Which biaxial strain in the (001) plane gives Ag5PS4I2 (Amm2) the wanted volume per atom

This entry searches for the biaxial strain in the (001) plane at which Ag5PS4I2 (Amm2) has a volume per atom of 23.05 Å³, within 0.01 Å³. All runs use PBEsol in the unnamed plane-wave code. Runs are available only at -1, 0, +1 and +2 %.

The first run is at 0 %. It gives 22.98 Å³.

So far the value is too low. The search moves to +2 % because stretching a crystal usually gives it more volume. Result: 23.10 Å³.

A straight line through the last two runs reaches the target at about +1.2 %. The nearest setting available is +1 %. It gives 23.04 Å³.

This is within the tolerance. The search ends.

Each run from the text above is listed here in the order it was done.

```
strain (%)	volume per atom (Å³)
0	22.98
2	23.10
1	23.04
```